Adjusting the electronic permittivity of WMoS4 (Pm) by varying the biaxial strain in the (001) plane

A search was made for the biaxial strain in the (001) plane at which the electronic permittivity of WMoS4 (Pm) equals 12.58 to within 0.02, using PBE+D3(BJ) as implemented in VASP. Calculations are available only at -1, -0.5, 0, +0.5 and +1 %, so the search is confined to these settings.

A first run at +0.5 % produces 12.49.

This is too low, and a single run does not show in which direction to move, so a second calculation is made at -0.5 %. It gives 12.32.

Drawing a straight line through the last two points suggests a setting of about +1.03 %. The calculation at +1 %, the nearest possible value, gives 12.59.

This is close enough to the target of 12.58, and the search ended after three runs.